Candidates for a given shear modulus among crystals of space group Fmm2

Among 10 crystals of space group Fmm2, a crystal with a shear modulus of 12.16 GPa, within 0.90 GPa, is sought. Candidates are calculated one after the other with r2SCAN in the unnamed plane-wave code.

The formation energy of each candidate, as known from earlier calculations, is listed in the following table.

```
candidate,formation energy (eV/atom)
Zn3CdTe2Se2,-0.6662
TiZnCu2Se2S2,-0.8174
Na3PSe2S2,-0.9938
ZnCu2SnSe2S2,-0.5241
Si9Ge2Sn,0.1528
GaIn3Sb2As2,-0.2908
ZnCu2PbSe2S2,-0.4477
ZnCd3Te2Se2,-0.6537
AlGaIn2As2P2,-0.4611
SiSn3,0.1821
```

Among crystals of space group Fmm2, a higher formation energy has mostly been found together with a higher shear modulus in earlier results. The choice of the next candidate is guided by this.

A first calculation was made for ZnCd3Te2Se2, giving 16.95 GPa.

The last result lies above the target, which points to a crystal with a lower formation energy. TiZnCu2Se2S2, at -0.8174 eV/atom, produces 21.55 GPa.

With TiZnCu2Se2S2, the result moved in the wrong direction, contrary to the rule of thumb. The formation energy alone is evidently not decisive, and the search was carried on. Since the result was too high, Na3PSe2S2 was chosen next for its lower formation energy of -0.9938 eV/atom. A value of 12.66 GPa was obtained.

This crystal is therefore taken to be the one sought, and the search is concluded after three runs.